Among 16 crystals that contain magnesium, we want one with a transverse speed of sound of 3.077 km/s, give or take 0.070 km/s. The calculations use PET-OMAD-S in UPET 0.3.1 and treat one candidate per run.

Earlier calculations give the volume per atom of each candidate, listed in the table below.

```
candidate	volume per atom (Å³)
Mg8Ge3Sn (Pm-3m)	22.4
Mg2ZnCdHg2Te6 (Pmm2)	33.0
Mg2Pd3O8 (P6_3mc)	11.1
MgZnO2 (R3m)	11.9
MgAuSn (half-Heusler)	22.0
Mg5TeSe2S2 (Cm)	20.2
MgSc3B8 (P6/mmm)	9.7
Mg6BiAs3 (Cm)	22.8
MgZn3Te2S2 (P3m1)	24.4
MgZnSe2 (P4/mmm)	19.3
MgZn4Hg3S8 (R3m)	21.8
MgCd3Te4 (Cm)	34.0
BaCaMg4As4 (P2/m)	24.8
CaMg2Sb2 (P-3m1)	27.7
Mg5Ge3H (I4/mcm)	17.4
Mg2Hg2Te3Se (Fmm2)	32.2
```

For crystals that contain magnesium, earlier results suggest that the transverse speed of sound is mostly lower when the volume per atom is larger. The choice of candidates follows this trend.

The first candidate is CaMg2Sb2, and its transverse speed of sound comes out as 2.582 km/s. That is too low, so the next candidate has a smaller volume per atom: BaCaMg4As4, with 24.8 Å³. It gives 2.906 km/s. Drawing a straight line through the last two results, we expect the target near a volume per atom of 23.3 Å³. The closest remaining candidate is Mg6BiAs3 at 22.8 Å³, which gives 2.108 km/s. Against the rule of thumb, Mg6BiAs3 takes us further from the target. Clearly other factors matter besides the volume per atom, so the search continues. Since the value is too low, we pick Mg5Ge3H, whose volume per atom is smaller at 17.4 Å³. The calculation gives 2.828 km/s. The target lies above this result, so the search continues with Mg2Pd3O8, which has a smaller volume per atom of 11.1 Å³. It yields 3.034 km/s. Mg2Pd3O8 meets the target with 3.034 km/s, after five runs.